One at a time, 13 crystals of space group I4/mmm that contain molybdenum are calculated with PET-OMAD-S in UPET until one gives an elastic constant C13 of 200.7 GPa within 4.0 GPa.

For each candidate, the formation energy from earlier calculations is shown below.

\begin{tabular}{lr}
\hline
candidate & formation energy (eV/atom) \\
\hline
TiMo2 & -0.1720 \\
W4Mo3 & -0.0044 \\
TaMo2 & -0.1480 \\
VMo4Si10 & -0.5896 \\
WMo2 & -0.0047 \\
Ti2MoN3 & -1.3933 \\
Pd8Mo & -0.1199 \\
MoSi2 & -0.5984 \\
MoGe2 & -0.2435 \\
NbMo2 & -0.1000 \\
Ti2MoCN2 & -1.2328 \\
W2Mo & -0.0043 \\
Nb2Mo & -0.1006 \\
\hline
\end{tabular}

Guided by earlier results for crystals of space group I4/mmm that contain molybdenum, in which a higher formation energy mostly accompanies a higher elastic constant C13, the search picks candidates accordingly.

Starting with NbMo2 yields 151.0 GPa.

A higher formation energy is needed, and W2Mo (-0.0043 eV/atom) is calculated next, returning 206.3 GPa.

Next comes WMo2, whose formation energy of -0.0047 eV/atom is closest to the linear estimate of -0.0140 eV/atom. Its result is 190.7 GPa.

Since the value is too low, W4Mo3 is tried next, having a higher formation energy of -0.0044 eV/atom. It yields 201.7 GPa.

After four runs, W4Mo3 is found to give 201.7 GPa, which meets the target.